Locating the biaxial strain in the (001) plane that gives BaSn2PbO6 (Amm2) a chosen minimum direct gap

Target: a minimum direct gap of 0.836 eV for BaSn2PbO6 (Amm2), within 0.020 eV. The setting varied is biaxial strain in the (001) plane, and each run uses PBE in Quantum ESPRESSO 7.5. The available settings are limited to 0, +1, +2 and +3 %.

First run: 1.271 eV at 0 %.

An extreme setting was tried first and gave too high a value. The remaining options all lie on one side, so +1 % comes next: 1.143 eV.

A linear estimate from the last two runs puts the target near +3.4 %. The closest setting available, +3 %, gives 0.845 eV.

That meets the target of 0.836 eV within the tolerance, and the search stops after three runs.